# Finding the biaxial strain in the (001) plane that gives CoCuAg2 (Pmm2) the wanted density

At which biaxial strain in the (001) plane does the density of CoCuAg2 (Pmm2) come to 9.390 g/cm³, within 0.020 g/cm³? Calculations with PET-OMat-S in UPET answer this. Keep in mind that calculations are possible at -3, -1.5, 0, +1.5 and +3 % only.

The first run, at -3 %, gives 9.680 g/cm³.

So far the result is too high, and it is known that stretching a crystal usually lowers its density. The search therefore continues with -1.5 % and obtains 9.607 g/cm³.

A straight line through the last two runs reaches the target at about +3.0 %. The nearest available setting is +3 %, which gives 9.260 g/cm³.

Drawing a straight line through the last two results gives an estimate of about +1.3 %. We run at +1.5 %, the nearest available setting, and get 9.390 g/cm³.

With this, the result is within the tolerance and we stop after four runs.